## Tuning the density of SrSnO3 (Imma) by biaxial strain in the (001) plane

SrSnO3 (Imma): which biaxial strain in the (001) plane gives a density of 6.330 g/cm³, to within 0.010 g/cm³? Calculations with MACE-MPA-0+D3(BJ) in MACE 0.3.16 should answer this. We are restricted to -1.5, -0.75, 0, +0.75 and +1.5 %. Any other setting cannot be run.

At 0 % the result is 6.268 g/cm³.

-0.75 % next, because the value is too low and stretching a crystal usually lowers its density. Result: 6.330 g/cm³. Inside the tolerance, so search finished. Total: two runs.